For Nb6InPb (Pm-3), the question is which biaxial strain in the (001) plane gives a density of 9.72 g/cm³ within 0.03 g/cm³. Each run is a PET-OMAD-S calculation in UPET 0.3.1. The answer is limited to the computed settings, which are -3, -1.5, 0, +1.5 and +3 %.

The search begins at 0 % with a result of 9.88 g/cm³.

The value so far is too high. Since stretching a crystal usually lowers its density, the next run uses +3 %, which gives 9.55 g/cm³.

Drawing a straight line through the last two runs puts the target near +1.5 %. The closest available setting is +1.5 %, which gives 9.72 g/cm³.

This is within the tolerance of the target, and the search ends after three runs.